K2Ba3Sr3 (R3m): adjusting share of Sr replaced by Ca to reach a given lattice parameter a

Using Quantum ESPRESSO at the PBE level, we searched for the share of Sr replaced by Ca giving K2Ba3Sr3 (R3m) a lattice parameter a of 7.08 Å, within 0.01 Å. Only 0, 33.3, 66.7 and 100 % can be used as settings for the runs.

The run at 66.7 % comes out at 6.92 Å. The value is below the target. With only one point the direction is unclear, so a second run at 100 % was made, giving 6.83 Å. The last two points, joined by a straight line, meet the target at about 7 %. We used 0 %, the nearest setting, which gives 7.07 Å. That is within the tolerance of the target, so the search stops here.